## Finding a crystal with a target density among crystals that contain ruthenium

The task is to pick, from 12 crystals that contain ruthenium, a crystal whose density is 10.645 g/cm³, within 0.400 g/cm³. The density is computed with PBEsol in CP2K, one candidate after another. As a guide, the mean atomic mass of all candidates is listed here.

| candidate | mean atomic mass (u) |
|---|---|
| Al4NiCuRhRu (Pm) | 54.3 |
| Ca2TiRuO6 (I4/m) | 32.5 |
| TiNi2RuSi8 (P2/m) | 40.9 |
| VRuSi (half-Heusler) | 60.0 |
| Ru2B3 (P6_3/mmc) | 46.9 |
| Ta3NbRu4 (I4/mmm) | 130.0 |
| RuMo3 (P2_1/m) | 97.2 |
| ZrRu (CsCl type) | 96.1 |
| Co3RuSi3Ge (R3) | 54.3 |
| Ta5NbRu6 (C2/m) | 133.7 |
| RuGe (CsCl type) | 86.8 |
| HfRu (CsCl type) | 139.8 |

Earlier results for crystals that contain ruthenium suggest that a higher mean atomic mass usually goes with a higher density, and we use that to guide the choice.

The first candidate, VRuSi, gives 6.524 g/cm³. Too low, so the next choice is RuMo3, whose mean atomic mass is higher at 97.2 u. The result is 10.725 g/cm³. This crystal matches the target within tolerance, which ends the search.